# Candidates among crystals of space group Pmm2 with a prescribed minimum optical phonon frequency

To find a crystal with a minimum optical phonon frequency of 95.41 cm⁻¹ (tolerance 4.00 cm⁻¹) among 9 crystals of space group Pmm2, we calculated candidates individually with PBEsol in VASP. For each candidate, the table below lists the bulk modulus from earlier calculations.

| candidate | bulk modulus (GPa) |
|---|---|
| Zn3HgTe2Se2 | 54 |
| AlNiCuRh | 195 |
| Cu2AgPt | 175 |
| GaCuSeS | 78 |
| AlGaSbAs | 60 |
| Al2In2Sb3As | 51 |
| TiVGe2 | 149 |
| In4SbP2N | 66 |
| NiIrSi2 | 221 |

Among crystals of space group Pmm2, a higher bulk modulus has mostly gone with a higher minimum optical phonon frequency in earlier results. The search was guided by this relation.

We began with GaCuSeS, whose minimum optical phonon frequency comes out as 65.88 cm⁻¹. Next, TiVGe2 was chosen for its higher bulk modulus of 149 GPa, since the previous value was too low. It yields 87.69 cm⁻¹. Following the linear estimate of about 174 GPa for the bulk modulus, the next candidate was Cu2AgPt (175 GPa), which yields 94.07 cm⁻¹. Since its value matches the target of 95.41 cm⁻¹ within the tolerance, this crystal is the one that was looked for.